For AlAs (zinc blende), which biaxial strain in the (001) plane gives a density of 4.004 g/cm³ within 0.005 g/cm³? Calculations with GFN1-xTB in tblite decide. Only the settings -3, -2, -1 and 0 % are available for calculation.

First run, at 0 %: 3.900 g/cm³. It is known that stretching a crystal usually lowers its density. With the value too low, the search moves to -1 %, which gives 3.930 g/cm³. The linear estimate is about -3.5 %, and the nearest setting available is -3 %. It gives 4.004 g/cm³. This is close enough to the target, and the search ends here after three runs.